Target: strain normal to the plane of In6As5N (P31m) at −1.0 % ± 0.1 %. Variable: biaxial strain in the (10-10) plane. Method GFN1-xTB, program tblite. Runs are available only at -1, -0.5, +0.5 and +1 %.

Start at −1 %. Result: 1.1 %. Value so far is too high. Since a crystal that is stretched in a plane usually gets thinner across it, the next setting is −0.5 %, which gives 0.6 %. A line through the last two results gives about +1.10 %. Nearest setting is +1 %, result −1.1 %. The result is close enough to −1.0 %. Search ends.